Among 11 crystals of two elements, we search for one with a density of 4.18 g/cm³, within 0.30 g/cm³, calculating each candidate in turn with RPBE+D3 in VASP. For each candidate, the table lists the mean atomic mass, which is known beforehand.

```
candidate         mean atomic mass (u)
MoTe2 (P6_3/mmc)                117.05
TlBi2 (P6/mmm)                  207.45
LiH (CsCl type)                   3.97
MoSe2 (P6_3/mmc)                 84.63
CrBr2 (C2/m)                     70.60
ZnS (wurtzite)                   48.72
KBr (rock salt)                  59.50
PtS2 (CdI2 type)                 86.40
MnSn2 (I4/mcm)                   97.45
TaS2 (P6_3/mmc)                  81.69
HfO2 (Pca2_1)                    70.16
```

For crystals of two elements, earlier results link the two properties: where the mean atomic mass is higher, the density is mostly higher too. That pattern steers the search.

MoSe2 goes first, with a density of 6.74 g/cm³.

That is too high, so we pick a crystal with a lower mean atomic mass: ZnS, with 48.72 u. It gives 4.12 g/cm³.

That matches the target of 4.18 g/cm³, and the search ends after two runs.